For 12 crystals that contain gallium, the band gap is calculated with PBE+D3(BJ) in Quantum ESPRESSO 7.5, candidate by candidate, until one reaches 0.568 eV within 0.050 eV. These calculations start from structures relaxed with another method, PBE.

The known mean atomic mass of the candidates is as follows.

```
candidate	mean atomic mass (u)
AlGaBi2 (P-4m2)	128.7
AlGaPN (P3m1)	35.4
GaInN2 (P-4m2)	53.1
Ga3InN4 (P-43m)	47.5
Ga4SbAsP2 (R3m)	67.2
GaAlP2 (R3m)	39.7
AlGaAsP (I2_12_12_1)	50.7
GaInP2 (P3m1)	61.6
AlGaIn2Se6 (Cm)	80.0
GaInSbAs (Cm)	95.3
GaInAsP (R3m)	72.6
AlGaInSb3 (P-4m2)	96.1
```

The choice of candidate follows a trend from earlier results for crystals that contain gallium: where the mean atomic mass is higher, the band gap is mostly smaller. The first candidate is GaInN2, with a band gap of 0.183 eV. The result is too low, so the next candidate has a lower mean atomic mass: GaAlP2, with 39.7 u. It gives 1.620 eV. The linear estimate from the last two results is a mean atomic mass of about 49.5 u. The closest remaining candidate is AlGaAsP, with 50.7 u. It gives 1.313 eV. Result of the search: no match. Over three runs, the computed values together with the search rule have placed the expected mean atomic mass between 50.7 u and 53.1 u, and no untried candidate is in that range. The closest value obtained is 0.183 eV for GaInN2.